AlNi3 (Cu3Au type): strain along [111] under uniaxial stress required for a given transverse strain

The aim was to find the strain along [111] under uniaxial stress at which the transverse strain of AlNi3 (Cu3Au type) reached 0.352 %, within 0.040 %. This was determined by calculations with EAM in LAMMPS 22 Jul 2025. The available settings were limited to -1.6, -0.8, +0.8 and +1.6 %, and no runs were made at other values.

Starting at +1.6 %, the calculation returned −0.346 %.

The result up to this point was too low. Because a crystal that is stretched in one direction usually shrinks across it, the setting was changed to −0.8 %. This gave 0.178 %.

A straight line through the last two runs reached the target at about −1.60 %. The nearest available setting, −1.6 %, gave 0.360 %.

This met the tolerance, and the search stopped after three runs.